Here the question is which of 9 crystals of four elements has a minimum direct gap of 0.933 eV, within 0.100 eV. To answer it, I calculate the minimum direct gap with LAK in VASP, one crystal at a time. All structures come from an earlier relaxation with PBE.

As a guide, here is the known mean atomic mass of each candidate.

| candidate | structure | mean atomic mass (u) |
|---|---|---|
| Li4H3ClO3 | P2_1/m | 10.4 |
| Y2AlBiO6 | Fm-3m | 51.0 |
| AlGaIn2N4 | Fmm2 | 47.8 |
| Y2GeSnO7 | Cm | 43.7 |
| AlGa2InAs4 | R3m | 72.6 |
| Ba2SrTi3O9 | Cmmm | 43.3 |
| Mg2TiGeO6 | R3 | 26.5 |
| Y2Sc2AlN5 | R3m | 36.5 |
| GaB3Sb2P2 | R3m | 51.0 |

Among crystals of four elements, a higher mean atomic mass mostly goes with a smaller minimum direct gap, as earlier results show. This tells me which candidate to try.

The first candidate is Y2GeSnO7. Its minimum direct gap comes out as 4.076 eV.

To bring the value down, I go to a crystal with a higher mean atomic mass: AlGa2InAs4 (72.6 u). It gives 0.846 eV.

This candidate is the one I wanted, found after two runs.